### Searching point defects in crystals that contain platinum for a given substitution energy

Here the goal is a substitution energy of 0.7 eV, to within 0.1 eV, among 14 point defects in crystals that contain platinum. I did the calculations one by one with r2SCAN+D3(BJ) in VASP 6.6.1.

Earlier calculations give the change in volume per atom of each candidate, listed in the table below.

<table>
<tr><th>candidate</th><th>crystal structure</th><th>defect</th><th>change in volume (%)</th></tr>
<tr><td>Pt3Te2Se2S2</td><td>P3m1</td><td>N-doped, cell of 36 atoms</td><td>-2.168</td></tr>
<tr><td>PtSnS4</td><td>P-3m1</td><td>As-doped, cell of 24 atoms</td><td>-1.069</td></tr>
<tr><td>TiPtTe2Se2</td><td>P-3m1</td><td>Rh-doped, cell of 24 atoms</td><td>-0.616</td></tr>
<tr><td>Pt4Se5S3</td><td>P3m1</td><td>Cl-doped, cell of 36 atoms</td><td>0.291</td></tr>
<tr><td>Pt3Se4S2</td><td>P3m1</td><td>Sb-doped, cell of 36 atoms</td><td>-0.758</td></tr>
<tr><td>PtTe</td><td>R-3m</td><td>Br-doped, cell of 28 atoms</td><td>-0.165</td></tr>
<tr><td>PtTeSe</td><td>P3m1</td><td>Rh-doped, cell of 27 atoms</td><td>-0.394</td></tr>
<tr><td>TiPtS4</td><td>P-3m1</td><td>N-doped, cell of 24 atoms</td><td>-4.390</td></tr>
<tr><td>ZrPtSe2S2</td><td>P3m1</td><td>As-doped, cell of 24 atoms</td><td>-2.466</td></tr>
<tr><td>PdPtTeS</td><td>R3m</td><td>P-doped, cell of 28 atoms</td><td>0.525</td></tr>
<tr><td>Pt3TeSe5</td><td>P3m1</td><td>Al-doped, cell of 36 atoms</td><td>-0.185</td></tr>
<tr><td>PtSe2</td><td>CdI2 type</td><td>Cd-doped, cell of 27 atoms</td><td>-1.162</td></tr>
<tr><td>PtTe2</td><td>CdI2 type</td><td>Bi-doped, cell of 27 atoms</td><td>0.314</td></tr>
<tr><td>ZrPt2Se6</td><td>P-3m1</td><td>Hf-doped, cell of 36 atoms</td><td>0.117</td></tr>
</table>

Earlier results for point defects in crystals that contain platinum suggest that the substitution energy is mostly lower when the change in volume per atom is larger. That guided my choice.

1. For Bi-doped PtTe2, my first candidate, the substitution energy is 0.0 eV.
2. To bring the value up, Rh-doped PtTeSe is chosen for its smaller change in volume per atom (-0.394 %). Result: -0.3 eV.
3. That result for Rh-doped PtTeSe goes against the trend, so the change in volume per atom alone doesn't decide it. I continued from this point. To bring the value up, Cd-doped PtSe2 is chosen for its smaller change in volume per atom (-1.162 %). Result: 0.8 eV.

This crystal is the one I was searching for.